How the share of Cl replaced by I is chosen to give YCl (single layer) a wanted mean nearest-neighbour distance

Here it is shown how the share of Cl replaced by I can be found at which the mean nearest-neighbour distance of YCl (single layer) equals 2.793 Å to within 0.009 Å. Each run is a calculation with r2SCAN in VASP. Runs are restricted to a fixed set of settings, namely 0, 33.3, 66.7, 83.3 and 100 %.

To begin with, a calculation is made at 66.7 %. It gives 2.875 Å. So far the value is too high. One run is not enough to show which way to go, so the calculation is repeated at 0 %, giving 2.772 Å. At 0 % and 66.7 %, one result is above the target and the other below it. A run at 33.3 %, between the two, gives 2.819 Å. The search ends here without success. Between 0 % and 33.3 % there is no further setting, and the target of 2.793 Å is passed somewhere between their results, yet both lie outside the tolerance. 0 % gives the nearest value, 2.772 Å. Interpolating linearly, about 15 % would be needed.

The table below summarises the runs described above, listed in the order in which they were performed.

| share replaced (%) | mean nearest-neighbour distance (Å) |
|---|---|
| 66.7 | 2.875 |
| 0 | 2.772 |
| 33.3 | 2.819 |